Search over biaxial strain in the (0001) plane for TaNbN2 (P-6m2). Goal: strain normal to the plane = 0.5 % within 0.1 %. Runs: PBE, GPAW. Runs are available only at -2, -1, +1 and +2 %.

Initial setting -2 %, result 1.0 %. The result is too high, and a crystal that is stretched in a plane usually gets thinner across it. That points to +1 %, which was run next and gives -0.5 %. Estimate by straight line: -1.0 %. Next run at -1 %: 0.5 %. This is within the tolerance around the target of 0.5 %, so the search ends here after three runs.